The task is to find the pressure at which InNiAu2Sn (P3m1) has a lattice parameter c of 5.81 Å. A deviation of 0.01 Å is allowed. Each run is a calculation with PBE, done in CP2K. Calculations are available only at 0, 1.5, 3 and 4.5 GPa.

First, a run at 0 GPa. This gives 5.94 Å.

The value so far is too high. We know that pressure usually shortens the lattice parameters. So the next setting is 1.5 GPa, on the side this points to. It gives 5.89 Å.

By a linear estimate, the target is reached at about 3.9 GPa. We take 4.5 GPa, the nearest setting. The run gives 5.81 Å.

This value is close enough to the target of 5.81 Å. The search stops here.

The next table sums up every run described above. The order is the order of the runs.

| pressure (GPa) | c (Å) |
|---|---|
| 0 | 5.94 |
| 1.5 | 5.89 |
| 4.5 | 5.81 |